Among 10 crystals that contain palladium, we looked for a crystal with a shear modulus of 23 GPa, within 2 GPa. Each candidate was calculated separately with SevenNet-l3i5 in SevenNet.

For each candidate, the formation energy was available from previous calculations. These values are listed here.

```
candidate     structure  formation energy (eV/atom)
CoNi6Pd          P4/mmm                        0.03
CaPd2AsP           P4mm                       −0.79
MnCoPd3Pt3         Pmm2                       −0.17
TiV3Co3PdSi4         Pm                       −0.64
Co2Ni2Cu3Pd        Pmm2                        0.02
Fe3CoNiPd          Amm2                       −0.07
Ni7PdPtRu3         Pmmm                        0.12
NiPdGe         P6_3/mmc                       −0.38
TiFeNi3Pd3        P-4m2                       −0.31
Ga2Pd3Sn2            Cm                       −0.47
```

We used a trend seen in earlier results for crystals that contain palladium: a higher formation energy mostly went with a higher shear modulus.

The calculation for the first candidate, Ni7PdPtRu3, gave 76 GPa. Because the last result was too high, TiV3Co3PdSi4, with a lower formation energy of −0.64 eV/atom, was calculated next and gave 62 GPa. The result was above the target, and we moved to a lower formation energy with CaPd2AsP (−0.79 eV/atom), which gave 22 GPa. That result matched 23 GPa within the tolerance, so the search stopped after three runs.